For ZrSe2 (CdI2 type), the biaxial strain in the (0001) plane is varied until the density is within 0.010 g/cm³ of 5.532 g/cm³. All runs use rev-vdW-DF2 in Quantum ESPRESSO. No runs are provided outside the set -2.25, -1.5, -0.75 and 0 %.

Run 1: 0 %, result 5.462 g/cm³. −1.5 % is chosen next. The value so far is too low, and stretching a crystal usually lowers its density. The run with −1.5 % gives 5.595 g/cm³. Fitting a straight line to the last two results puts the target near −0.79 %. The run at −0.75 %, the closest available setting, gives 5.527 g/cm³. The result matches 5.532 g/cm³ within the tolerance. The search ends after three runs.